**HfSiO4 (I4_1/amd): setting the uniaxial stress by strain along [110] under uniaxial stress**

Goal: find the strain along [110] under uniaxial stress at which HfSiO4 (I4_1/amd) has a uniaxial stress of -2.69 GPa within 0.30 GPa, using r2SCAN calculations in VASP. Runs are possible only at -1.5, -0.75, +0.75 and +1.5 %.

The search begins at +1.5 %, with a result of 2.65 GPa. Next is +0.75 %, chosen because more stretching needs more tensile stress and the value so far is too high. It gives 1.33 GPa.

A straight line through the last two runs reaches the target at about -1.53 %. The nearest available setting, -1.5 %, gives -2.66 GPa. This falls within the tolerance, so the search for -2.69 GPa ends with three runs.